**Biaxial strain in the (001) plane required for a target density of TiRu3O8 (Immm)**

At which biaxial strain in the (001) plane does the density of TiRu3O8 (Immm) reach 6.03 g/cm³, within 0.01 g/cm³? Calculations with PBE in VASP answer this. The accessible settings are limited to -0.8, 0, +0.8 and +1.6 %.

First run: 0 %, with 6.17 g/cm³. Because stretching a crystal usually lowers its density, a value that is too high calls for a move to +0.8 %. That setting gives 6.10 g/cm³.

A straight line through the last two runs reaches the target at about +1.60 %. The nearest available setting, +1.6 %, gives 6.03 g/cm³. The result is within the tolerance, so the search stops here, after three runs.